# Finding the pressure that gives GeTe (R3m) a chosen volume per atom

This search looks for the pressure that gives GeTe (R3m) a volume per atom of 27.6 Å³, to within 0.1 Å³. Each run is a MACE-MPA-0 calculation in MACE. The possible settings are 0, 0.5, 1 and 2 GPa. Values between them were not calculated.

A first calculation at 0 GPa yields 28.6 Å³. The last result was too high. In general, pressure lowers the volume per atom. This led to 1 GPa as the next setting, with a result of 27.6 Å³. The result lies within the tolerance. No further runs were needed.